## Searching crystals that contain hydrogen for a chosen effective electron mass

We have 9 crystals that contain hydrogen. We want one whose effective electron mass is 0.54 mₑ, give or take 0.01 mₑ. Candidates are calculated one by one with LDA in GPAW 26.7.0. The calculations used structures already relaxed with a different method, PBEsol.

The table shows the band gap for every candidate, taken from earlier calculations.

| candidate | band gap (eV) |
|---|---|
| CsPTeH2O3 (Cm) | 2.549 |
| RbZnH2I3O (Cc) | 2.711 |
| BeH2 (P3_121) | 6.420 |
| Na2PtH4 (I4/mmm) | 1.921 |
| AgHF2 (R-3m) | 1.227 |
| Li2PdH4 (I4/mmm) | 1.041 |
| Mg3H2Cl4 (I4/mmm) | 3.400 |
| Rb2ZnCdH4I6O2 (P1) | 2.549 |
| KPTeH2O3 (Cm) | 2.829 |

For crystals that contain hydrogen, earlier results link band gap and effective electron mass. Where the band gap is larger, the effective electron mass is mostly larger too. That steers the search.

1. Rb2ZnCdH4I6O2 comes first. Its effective electron mass is 0.29 mₑ.
2. The result is below the target. We move to Mg3H2Cl4, with a larger band gap of 3.400 eV. Its result is 0.63 mₑ.
3. The last two results, joined by a straight line, point to a band gap of roughly 3.175 eV. Next: KPTeH2O3 (2.829 eV), result 0.55 mₑ.

This crystal meets the target of 0.54 mₑ. The search is complete.